On the biaxial strain in the (0001) plane required for a given minimum direct gap of WMoS4 (P-3m1)

For WMoS4 (P-3m1), the biaxial strain in the (0001) plane is sought at which the minimum direct gap equals 1.584 eV within a tolerance of 0.008 eV. The calculations are done with LDA in GPAW 26.7.0. The geometries used here come from a relaxation carried out beforehand with PBE+D3(BJ). The settings for which runs can be made are limited to -0.5, 0, +0.5 and +1 %. Values between or beyond these cannot be calculated.

Starting at 0 %, the calculation gives 1.520 eV. The value is too low, and with only one run the direction is undetermined. The second run, at +0.5 %, gives 1.463 eV. A linear estimate from the last two results places the target at about -0.56 %. The closest setting available, -0.5 %, gives 1.578 eV. This result is acceptable within the tolerance, which ends the search.

For reference, all runs are collected in the following table in the sequence in which they were made.

| strain (%) | minimum direct gap (eV) |
|---|---|
| 0 | 1.520 |
| 0.5 | 1.463 |
| -0.5 | 1.578 |